This record follows a search for the pressure that brings the change in volume per atom of Sb4Te5Se (Cm) to -10.7 %, within 0.6 %. All runs used PET-MAD-S 1.6+D3(BJ) in UPET. Results can be looked up for the settings 1, 2, 3 and 4 GPa, but not for any intermediate setting.

The first run, at 3 GPa, gives -11.7 %. The result is below the target. A single run does not tell us the direction, so a second one follows at 4 GPa, giving -13.9 %. This step took us away from the target, so we go to the other side, to 1 GPa. The result is -5.1 %. The target lies between the results at 1 GPa and 3 GPa, so the next run is at 2 GPa, between the two. It gives -8.8 %. The search ends without a match. Between 2 GPa and 3 GPa the result crosses -10.7 %, yet both miss the tolerance. 3 GPa comes closest, giving -11.7 %. By linear interpolation, the target would be reached near 2.7 GPa.